# Which pressure gives BaHfAl2O6 (R32) the wanted band gap

This search finds the pressure that gives BaHfAl2O6 (R32) a band gap of 3.17 eV, within 0.01 eV. Each run is a PBEsol calculation in GPAW. The crystal structures were relaxed beforehand with PBE. No setting other than 0, 3, 6 and 12 GPa can be run.

At 0 GPa, the first run yields 3.09 eV. An extreme setting was tried first and returned a value below the target. The search continues on the one side left, with 3 GPa, which gives 3.13 eV. The linear estimate from the last two runs is about 6.0 GPa. The closest setting available is 6 GPa, which gives 3.17 eV. The result lies close enough to 3.17 eV, within the tolerance, and the search is complete.